This section determines the strain along [11-20] under uniaxial stress that brings the volume per atom of ZnS (wurtzite) to 18.924 Å³ within 0.020 Å³. The calculations use LDA in SIESTA. Our calculations admit no settings other than -1.2, 0, +1.2 and +2.4 %.

We begin at 0 % and obtain 18.968 Å³. The value so far is too high. Since stretching a crystal usually gives it more volume, the next run moves to -1.2 %, which gives 18.882 Å³. The search ends without a setting inside the tolerance. The results for -1.2 % and 0 %, which are adjacent, bracket the target 18.924 Å³. Of these, -1.2 % comes closest and gives 18.882 Å³. Interpolating linearly between them yields about -0.6 % for the target.